At what pressure does SiC (wurtzite) reach a width of the top valence band of 4.24 eV, to within 0.03 eV? I run r2SCAN calculations in the unnamed plane-wave code to answer that. The available runs cover -2, -1, 0, 3, 7, 15, 30, 50 and 75 GPa, with nothing in between.

I start at 0 GPa and get 4.03 eV.

The value lies below the target. To find the direction, I add a run at −2 GPa, which gives 4.01 eV.

A straight line through the last two runs reaches the target at about 21.0 GPa. The nearest setting available is 15 GPa, and it gives 4.17 eV.

That is the right direction, but not yet far enough. At 30 GPa, further on, I get 4.33 eV.

Although 4.24 eV falls between the results for the neighbouring settings 15 GPa and 30 GPa, neither of them comes within the tolerance, so the search ends without a match. Of the two, 15 GPa comes closest with 4.17 eV, and interpolating linearly between them puts the target near 21.6 GPa.

The table below lists all the runs I describe above, in the order I ran them.

```
pressure (GPa)	top valence band width (eV)
0	4.03
-2	4.01
15	4.17
30	4.33
```